**Adjusting strain along [001] under uniaxial stress to reach a specified density in BaSrTi2O6 (P4/mmm)**

For BaSrTi2O6 (P4/mmm), the strain along [001] under uniaxial stress is varied until the density comes to 5.494 g/cm³, within 0.004 g/cm³. The calculations use PBE in VASP. The available settings are -1.5, -0.75, 0, +0.75 and +1.5 %, and runs at any other setting are not possible.

The search begins at 0 %, which gives 5.456 g/cm³. The result so far is too low, and stretching a crystal usually lowers its density. This points to -0.75 %. Result: 5.477 g/cm³. A linear estimate from the last two runs puts the target near -1.36 %. The next run is at -1.5 %, the closest setting available, and gives 5.497 g/cm³. With 5.497 g/cm³ at -1.5 %, the target is met after three runs.